This section shows how the thickness of a hydrogen-capped film with (10-10) faces needed for a minimum direct gap of 2.88 eV in SiC (wurtzite) can be found by calculation. We accept a deviation of 0.02 eV and use PBE in Quantum ESPRESSO 7.5. Only the settings 5.4, 10.7, 16.1 and 21.4 Å are available for the calculations.

Our starting point is 21.4 Å, which gives 2.84 eV.
With the first run at an end of the range and its result too low, the remaining candidates lie on one side. 16.1 Å is run next and gives 2.89 eV.
This lies within the tolerance, and we stop the search at this point.